The aim is to find, among 9 crystals that contain lithium, one with an effective electron mass of 1.722 mₑ (tolerance 0.030 mₑ). Candidates are calculated one by one using mBJ in VASP. Before these calculations, all geometries had been optimised using HSE06.

For each candidate, the minimum direct gap is already known from earlier calculations and is given here.

```
candidate   structure  minimum direct gap (eV)
Li8SiSnO8        Amm2                    5.353
LiScO2           R-3m                    6.223
Li8SnPbO8        Amm2                    3.492
LiAl2AgTe4        I-4                    2.642
LiAl2AgS4         I-4                    4.064
Li8TiSnO8        Amm2                    5.357
LiAl2AgSe4        I-4                    3.185
Li8ZrSnO8        Amm2                    5.184
Li8GeSnO8        Amm2                    5.282
```

Earlier work on crystals that contain lithium suggests that their minimum direct gaps and effective electron masses mostly rise together, a larger minimum direct gap going with a larger effective electron mass. That guided the selection here.

1. Li8SnPbO8 is calculated first and gives 0.823 mₑ.
2. Too low. Moving to a larger minimum direct gap, the search takes LiScO2, at 6.223 eV, which returns 1.742 mₑ.

The search ends with this crystal, whose result is within the tolerance.